The lattice parameter a of ZrO2 (P4_2/nmc) is to be brought to 3.5789 Å, within 0.0020 Å, by adjusting the pressure. Each setting is calculated with PET-OMat-S+D3(BJ) using UPET. Calculations are available only at the following settings: 0, 2.5, 5 and 7.5 GPa.

The first run, at 0 GPa, gives 3.6023 Å.

Because pressure usually shortens the lattice parameters, a value that is too high points the search towards 2.5 GPa, where the result is 3.5897 Å.

A straight line through the last two runs reaches the target at about 4.6 GPa. The nearest available setting is 5 GPa, which gives 3.5777 Å.

This is within the tolerance, and the search ends after three runs.